Question: at which biaxial strain in the (001) plane does the volume per atom of Mg2TiO4 (Imma) reach 10.97 Å³, within 0.02 Å³? Calculations with PET-MAD-S 1.6 in UPET answer it. Runs are available only at -1.5, 0, +1.5 and +3 %.

Starting at 0 % gives 10.72 Å³.

So far the value is too low. The search moves to +1.5 % because stretching a crystal usually gives it more volume. Result: 10.86 Å³.

A straight line through the last two runs reaches the target at about +2.7 %. The nearest setting available is +3 %. It gives 10.98 Å³.

This is within the tolerance. The search ends.